One candidate at a time, G0W0@PBE calculations in VASP 6.6.1 are used to find which of 11 crystals of space group R3 reaches a minimum direct gap of 5.79 eV, to within 0.20 eV. Prior to these calculations, all structures had been relaxed with PBEsol. Already available for all candidates is the mean atomic mass:

| candidate | mean atomic mass (u) |
|---|---|
| Fe3RuC4 | 40 |
| Al3InO6 | 29 |
| NaLiNb2O6 | 31 |
| LaAlGa2O6 | 40 |
| HfZn2SiO6 | 43 |
| ScAl2InSe6 | 69 |
| Al2Te3 | 87 |
| Al2S3 | 30 |
| Al2Se3 | 58 |
| CsCdAs3O6 | 51 |
| Sc3BiO6 | 44 |

In earlier results for crystals of space group R3, the minimum direct gap is mostly smaller where the mean atomic mass is higher. This was taken as a guide for the search among crystals of space group R3.

1. The search begins with NaLiNb2O6, which gives 4.65 eV.
2. Below target, hence a candidate with a lower mean atomic mass: Al3InO6 (mean atomic mass 29 u) gives 5.91 eV.

With this result the search ends, since this crystal is the one being looked for.